I want the biaxial strain in the (0001) plane at which the volume per atom of Zn3CdS4 (P3m1) reaches 20.741 Å³, within 0.040 Å³. I calculate it with PBEsol in GPAW 26.7.0. I can only run the calculation at -1, 0, +1 and +2 %.

At 0 % the result is 20.483 Å³. Current result: too low. Because stretching a crystal usually gives it more volume, the next setting is +2 %. It gives 21.022 Å³. From a straight line through the last two runs: about +1.0 %. Next run at +1 %, the closest I can use. Result: 20.752 Å³. That is within the tolerance, so I stop here.